# The biaxial strain in the (10-10) plane required for a set strain normal to the plane in Cd (hcp)

Which biaxial strain in the (10-10) plane gives Cd (hcp) a strain normal to the plane of -0.34 %, to within 0.08 %? Calculations with PBEsol in the unnamed code are used to find out. Consider only -1.5, -0.75, +0.75 and +1.5 %, since runs at any other setting are not possible here.

At -1.5 %, the calculation yields 0.78 %. With the value too high, the next setting is chosen on the side indicated by the fact that a crystal that is stretched in a plane usually gets thinner across it. This is -0.75 %, and the result is 0.40 %.

Drawing a straight line through the last two results puts the target near +0.71 %. The closest setting available is +0.75 %. It gives -0.36 %. Since this agrees with the target -0.34 % within the tolerance, the search stops here.